**Tuning the longitudinal speed of sound of Zn5Te2Se2S (Cm) by share of Zn replaced by Cd**

For Zn5Te2Se2S (Cm), we look for the share of Zn replaced by Cd that gives a longitudinal speed of sound of 4.937 km/s within 0.050 km/s, using Stillinger-Weber calculations in LAMMPS. We restrict the calculations to the settings 0, 20, 60 and 80 %, since the setup admits no others.

At 20 %, the first calculation yields 4.644 km/s. This is too low, and one run does not show which way to go, so we make a second run at 0 %. It gives 4.931 km/s. With this result inside the tolerance around the target of 4.937 km/s, the search concludes after two runs.